The runs below seek the biaxial strain in the (10-10) plane at which CuCSN (P6_3mc) has a volume per atom of 16.97 Å³, within 0.01 Å³. All of them were carried out with r2SCAN in the unnamed plane-wave code. Runs can be carried out at -1, -0.5, 0, +0.5 and +1 % and at no other settings.

A first calculation at +0.5 % returns 17.03 Å³.
The result up to here was too high. Given that stretching a crystal usually gives it more volume, the appropriate next setting was 0 %, and it gave 16.96 Å³.
That result lies close enough to the target of 16.97 Å³, and no further runs were needed.
The interpolated setting for exactly 16.97 Å³ lies at about +0.071 %.